The task is to find the share of Ni replaced by Pt at which the density of states near the Fermi level of Ni6Si5Ge (Pm) reaches 0.26 states/eV per atom, within 0.01 states/eV per atom. Calculations with LDA in VASP 6.6.1 answer this. The crystal structures had been relaxed with PBE before these calculations. Calculations are available only at 0, 33.3, 66.7, 83.3 and 100 %.

The first run is at 33.3 %. It gives 0.29 states/eV per atom. The value so far is above the target. The direction of change is not yet known. A second run at 83.3 % gives 0.24 states/eV per atom. By a straight line through the last two results, the target lies at about 63 %. Of the available settings, 66.7 % is nearest. It yields 0.26 states/eV per atom. This is within the tolerance. The search ends here.

The table below lists all runs described above, in the order in which they were made.

```
share replaced (%)  DOS within 0.4 eV of the Fermi level (states/eV per atom)
33.3                                                                     0.29
83.3                                                                     0.24
66.7                                                                     0.26
```